Finding the biaxial strain in the (010) plane that gives AlCu3 (Pmmn) the wanted density

At what biaxial strain in the (010) plane does the density of AlCu3 (Pmmn) come to 7.22 g/cm³ (within 0.01 g/cm³)? To find out, we ran EAM calculations in LAMMPS. Runs can only be done at the following settings: -0.5, 0, +0.5 and +1 %.

We start at 0 % and get 7.27 g/cm³. The value so far is too high. Since stretching a crystal usually lowers its density, the next setting to try is +0.5 %, and it gives 7.22 g/cm³. The target of 7.22 g/cm³ is met within the tolerance, and the search ends here.